### Share of Au replaced by Ag as a control of the extinction coefficient at 193 nm in CaAu2SiS4 (I222)

The aim is the share of Au replaced by Ag that brings the extinction coefficient at 193 nm of CaAu2SiS4 (I222) to 1.592 within 0.003. The calculations use r2SCAN (shifted to the HSE06 gap) in VASP. Calculations are available only at 0, 25, 50, 75 and 100 %.

The calculation at 50 %, the starting point, gives 1.477.

Since the result falls short of the target and the direction of change is not yet known, a second run follows at 75 %, yielding 1.591. This value falls within the tolerance, and no further runs are needed.